To find the strain along [0001] under uniaxial stress that gives YAlO3 (R-3c) a volume per atom of 10.082 Å³ (within 0.005 Å³), I ran a series of PBEsol calculations in VASP. Of all the settings one might want, only 0, +0.5, +1 and +1.5 % can actually be computed.

Starting at 0 %, the calculation gives 10.048 Å³.

The value so far is too low. Since stretching a crystal usually gives it more volume, the next setting to try is +0.5 %, which gives 10.081 Å³. That is within tolerance of the target, so the search stops here.